To find where the volume per atom of Sb (Pm-3m) comes to 28.91 Å³, within 0.05 Å³, we vary the pressure and calculate each setting with r2SCAN in VASP. Each candidate setting must come from this list: 0, 0.5, 1, 1.5 and 2 GPa.

The first run, at 0 GPa, gives 29.41 Å³. The value so far is too high. Since pressure lowers the volume per atom, the next run moves to 0.5 GPa, which gives 29.16 Å³.

A linear estimate from the last two results points to about 1.00 GPa. We run the closest setting, 1 GPa, and get 28.92 Å³. This one is within the tolerance, and the search finishes.